### The mean nearest-neighbour distance of AlBiAsP (Pmm2) as a function of pressure

For AlBiAsP (Pmm2), we search for the pressure that gives a mean nearest-neighbour distance of 2.484 Å within 0.001 Å. The runs use PBEsol in VASP 6.6.1. Calculations are available only at 0, 0.5, 1 and 2 GPa.

A first run at 0 GPa yields 2.499 Å.

The current result is too high. It is known that pressure usually brings the atoms closer together. The search therefore moves to 1 GPa, which gives 2.484 Å.

This value is close enough to 2.484 Å. The search is complete after two runs.